At which biaxial strain in the (10-10) plane does the maximum zone-centre phonon frequency without LO shift of MoP (WC type) reach 410 cm⁻¹, within 2 cm⁻¹? Calculations with PET-OMAD-S in UPET should answer this. Only a fixed set of settings can be run here: -3, -2, -1 and 0 %.

We start at 0 % and get 401 cm⁻¹.

Too low on the first run, at the edge of the range. Only one direction is left to search. With -1 %, the result is 410 cm⁻¹. Close enough to the target of 410 cm⁻¹. The search ends after two runs.